# Finding a crystal with a chosen ionisation energy among films with (11-20) faces that contain nitrogen

We look for a crystal with an ionisation energy of 3.46 eV, give or take 0.10 eV, among 14 films with (11-20) faces that contain nitrogen. Each candidate is calculated in turn with r2SCAN in VASP 6.6.1. The crystal structures had been relaxed with PBE before these calculations. For each candidate, the band gap from earlier calculations is listed here.

\begin{tabular}{lrrr}
\hline
candidate & crystal structure & film & band gap (eV) \\
\hline
GaInAsN(11-20) & P3m1 & 7.4 Å & 0.4 \\
B2PN(11-20) & P3m1 & 8.7 Å & 1.1 \\
GaBPN(11-20) & R3m & 9.6 Å & 1.2 \\
AlN(11-20) & wurtzite & 9.4 Å & 3.5 \\
Al3GaPN3(11-20) & P3m1 & 8.3 Å & 1.0 \\
MgSiN2(11-20) & R3m & 9.3 Å & 1.9 \\
SrMg2N2(11-20) & P-3m1 & 7.3 Å & 1.0 \\
Sc3Al2InN6(11-20) & – & 9 Å, In at the surface & 0.7 \\
InAlN2(11-20) & P3m1 & 10.0 Å & 1.3 \\
YAlN2(11-20) & R3m & 6.8 Å & 1.8 \\
Sc3AlN4(11-20) & R-3m & 4.7 Å & 0.3 \\
GaAlN2(11-20) & – & 8 Å, Ga at the surface & 2.5 \\
Ga2AsN(11-20) & P3m1 & 3.6 Å & 2.4 \\
Sc3Al2GaN6(11-20) & – & 9 Å, Ga at the surface & 1.2 \\
\hline
\end{tabular}

For films with (11-20) faces that contain nitrogen, earlier calculations show that the ionisation energy is mostly higher where the band gap is larger. We made use of this trend when choosing candidates.

First we calculate Ga2AsN(11-20) and obtain 5.53 eV.

The result is above the target. We therefore pick Sc3AlN4(11-20), whose band gap is smaller at 0.3 eV, and obtain 3.50 eV.

This is the crystal we were looking for, so the search ends here.